We search 12 crystals of space group R-3c for one with a minimum direct gap of 3.451 eV, within 0.100 eV. Each candidate is calculated separately with r2SCAN in VASP.

We already have the mean atomic mass for each crystal, listed below.

\begin{tabular}{lr}
\hline
candidate & mean atomic mass (u) \\
\hline
AlF3 & 21.0 \\
AlCl3 & 33.3 \\
MnCO3 & 23.0 \\
GaInO3 & 46.5 \\
LaCrSe3 & 85.6 \\
InBr3 & 88.6 \\
ScBiO3 & 60.4 \\
CdCO3 & 34.5 \\
InF3 & 43.0 \\
Sc2O3 & 27.6 \\
Lu2S3 & 89.2 \\
InCl3 & 55.3 \\
\hline
\end{tabular}

Earlier results show a trend for crystals of space group R-3c. A higher mean atomic mass usually comes with a smaller minimum direct gap. We choose candidates with this in mind. The first candidate is InBr3. Its minimum direct gap comes out as 1.542 eV. Below target. ScBiO3 has a lower mean atomic mass, 60.4 u, and gives 2.391 eV. A line through the last two points suggests a mean atomic mass of roughly 25.2 u. Among those left, MnCO3 is closest at 23.0 u and gives 3.445 eV. That matches 3.451 eV. The search ends after three runs.